### Finding a crystal with a given mean nearest-neighbour distance among crystals of space group R3m

Among 10 crystals of space group R3m, we looked for a mean nearest-neighbour distance of 2.669 Å, within 0.030 Å. The mean nearest-neighbour distance was computed with PET-MAD-S 1.6 in UPET 0.3.1 for one candidate at a time.

The table gives the mean atomic mass, known beforehand for all candidates.

| candidate | mean atomic mass (u) |
|---|---|
| In4BAs2N3 | 66.2 |
| SrZrPI | 84.2 |
| AlGa6Sb7 | 92.7 |
| Hf3N2 | 112.7 |
| Mg3Cd5SeS7 | 58.6 |
| SnPbTeSe | 133.1 |
| Ti7C3N4 | 30.5 |
| ZrTiCS | 45.8 |
| Ga5As2P2N | 57.4 |
| CsRbSI3Br3 | 96.8 |

We guided the choice by a trend seen in earlier results for crystals of space group R3m. Those with a higher mean atomic mass mostly show a larger mean nearest-neighbour distance.

1. Ga5As2P2N was calculated first. It gives 2.262 Å.
2. The value is too low. The next candidate, AlGa6Sb7, has a higher mean atomic mass of 92.7 u and gives 2.659 Å.

Its value matches 2.669 Å within the tolerance, so this crystal is the one we looked for.